Adjusting share of W replaced by Ta to set the lattice parameter b of W2Mo (Fmmm)

This search determines the share of W replaced by Ta that brings the lattice parameter b of W2Mo (Fmmm) to 4.58 Å, within 0.01 Å. Calculations use EAM and are performed in LAMMPS 22 Jul 2025. Runs are available only at the following settings: 0, 25, 50, 75 and 100 %.

The first run is made at 25 % and gives 4.50 Å. Result too low. To establish the direction, the next run is at 75 %: 4.55 Å. The last step went in the right direction but not far enough. The next run is at 100 %, further on, and gives 4.58 Å. The result agrees with the target of 4.58 Å within the tolerance. The search is complete after three runs.

Runs, in chronological order:

| share replaced (%) | b (Å) |
|---|---|
| 25 | 4.50 |
| 75 | 4.55 |
| 100 | 4.58 |